For ZrHfO4 (P-4m2), the strain along [110] under uniaxial stress is varied until the maximum zone-centre phonon frequency without LO shift reaches 647.99 cm⁻¹ within 0.90 cm⁻¹, with each run calculated by PBEsol in VASP 6.6.1. The choice is limited to -1.6, -0.8, 0, +0.8 and +1.6 %, because runs were possible only at these settings.

Starting at 0 % gives a value of 655.97 cm⁻¹. This lies above the target. To find out which way to go, a second run is made at -0.8 %, and it gives 662.87 cm⁻¹. The last two runs give a linear estimate of about +0.93 %. The nearest setting to this is +0.8 %, where the result is 650.16 cm⁻¹. The value approached the target but did not reach it, so +1.6 % is tried next and gives 647.91 cm⁻¹. This is within the tolerance, so the search ended after four runs.

The following table gives every run from this section in the order of calculation.

```
strain (%)  max. phonon at Γ, no LO shift (cm⁻¹)
0                                         655.97
-0.8                                      662.87
0.8                                       650.16
1.6                                       647.91
```